Which uniaxial strain along z gives the wanted volume per atom for ZrSe2 (CdI2 type)

I looked for the uniaxial strain along z at which ZrSe2 (CdI2 type) has a volume per atom of 22.22 Å³, within 0.04 Å³. The runs used PBEsol in the unnamed code. Keep in mind that the settings are limited to -3, -2.5, -2, -1.5, -1, -0.5, 0, +0.5, +1, +1.5, +2, +2.5 and +3 %.

I began with a run at +2.5 %. It came out at 23.15 Å³. The value is too high. From physics, stretching a crystal usually gives it more volume. So the next run uses +2 %. The result is 23.04 Å³.

A straight line through the two latest results hits the target near -1.73 %. The nearest setting is -1.5 %, and there the result was 22.25 Å³. This lies within the tolerance of the target. The search took three runs.